At which pressure does the lattice parameter a of PbSe (rock salt) come to 6.08 Å, within 0.01 Å? We settle this by calculations with r2SCAN+rVV10 in VASP 6.6.1. Calculations are available only at the following settings: 0, 2, 4 and 6 GPa.

Starting at 0 GPa, the result is 6.15 Å. The value so far is too high. Since pressure usually shortens the lattice parameters, the next setting to try is 4 GPa, which gives 6.02 Å. A linear estimate from the last two points puts the target near 2.2 GPa, so we run at 2 GPa, the closest setting, and obtain 6.08 Å. The result lies within the tolerance of the target value, so no further runs are needed.